Among 10 crystals of space group Pm-3m, you look for an elastic constant C44 of 147 GPa, with a tolerance of 6 GPa. The calculations run one by one in VASP with AM05.

Previous calculations supply the mean nearest-neighbour distance of all candidates, listed below.

| candidate | mean nearest-neighbour distance (Å) |
|---|---|
| CaB6 | 1.863 |
| LaB6 | 1.846 |
| Sb | 3.062 |
| La3SnO | 2.703 |
| La3ZrO | 2.712 |
| BaB6 | 1.934 |
| TaV3C4 | 2.110 |
| Bi | 3.228 |
| TaMo3C4 | 2.175 |
| Sn | 3.035 |

We pick candidates with a simple rule that holds for crystals of space group Pm-3m: a larger mean nearest-neighbour distance usually comes with a lower elastic constant C44.

TaV3C4 comes first, with an elastic constant C44 of 192 GPa. The value is too high. Next is La3SnO, whose mean nearest-neighbour distance of 2.703 Å is larger, and the result is 36 GPa. A linear estimate from the last two results points to a mean nearest-neighbour distance near 2.281 Å. The closest remaining candidate is TaMo3C4 (2.175 Å), which yields 147 GPa. The value is close enough to 147 GPa, so this crystal is the answer.